At which biaxial strain in the (100) plane does the strain normal to the plane of TiO2 (rutile) hit 1.5 %, within 0.2 %? We find out by running PBE calculations in the unnamed plane-wave code. The settings available for runs are -1.5, -0.75, +0.75 and +1.5 %, and only those.

The first run, at +0.75 %, gives −0.9 %. So far the result is too low. We know that a crystal that is stretched in a plane usually gets thinner across it, so that points to −0.75 % as the next setting. It gives 0.9 %. A linear estimate from the last two points puts the target near −1.25 %, so we run the closest setting, −1.5 %, and get 1.8 %. The search ends without a match. −1.5 % and −0.75 % are neighbouring settings whose results bracket 1.5 %, yet both miss the tolerance. Best available: −1.5 %, with 1.8 %. Interpolating linearly between them gives about −1.25 %.

The table below lists every run from this memo in the order it was carried out.

\begin{tabular}{lr}
\hline
strain (\%) & normal strain (\%) \\
\hline
0.75 & -0.9 \\
-0.75 & 0.9 \\
-1.5 & 1.8 \\
\hline
\end{tabular}